A target band gap among crystals of space group P3m1 that contain sulfur

The task is to find, among 11 crystals of space group P3m1 that contain sulfur, one whose band gap is 0.86 eV, within 0.10 eV. Candidates are calculated one after another with HSE06 in the unnamed plane-wave code. Before these calculations, the structures were relaxed with PBE. The mean atomic masses of all candidates are available beforehand and listed here:

| candidate | mean atomic mass (u) |
|---|---|
| MgZnSeS | 50.18 |
| ZnHgSeS | 94.25 |
| Cd2Hg2SeS3 | 100.14 |
| Cd3TeS2 | 88.16 |
| Zn3TeS2 | 64.64 |
| Hg3TeS2 | 132.25 |
| Zn2SeS | 60.45 |
| Mg2Zn4Se5S | 61.42 |
| YAuS2 | 87.50 |
| Zn4Hg4SeS7 | 85.45 |
| Cu3SeS2 | 55.62 |

Earlier results for crystals of space group P3m1 that contain sulfur show that those with a higher mean atomic mass mostly have a smaller band gap. We use this to guide the choice.

1. Candidate one: Zn2SeS. Result: 2.46 eV.
2. The value is above the target. A higher mean atomic mass is therefore sought, and Cd2Hg2SeS3 (100.14 u) is calculated next, giving 0.85 eV.

That matches the target within the tolerance. This crystal is the one we were looking for.